The lattice parameter b of Ga5As3N2 (Imm2) as a function of pressure

The aim of this series is to determine at which pressure the lattice parameter b of Ga5As3N2 (Imm2) reaches 18.6514 Å, within 0.0200 Å. Calculations with r2SCAN in VASP 6.6.1 are used to answer this. It should be noted that results can be obtained only at 0, 3, 6 and 12 GPa.

The initial run was made at 0 GPa and produced 18.7884 Å. The value obtained so far is too high. Since pressure usually shortens the lattice parameters, the next run was made at 6 GPa, which gives 18.5391 Å.

On a straight-line estimate through the last two results, the target lies at about 3.3 GPa. The next run was therefore made at 3 GPa, the nearest possible setting, and gave 18.6562 Å. The run at 3 GPa, with 18.6562 Å, satisfies the target of 18.6514 Å. In total, three runs were made.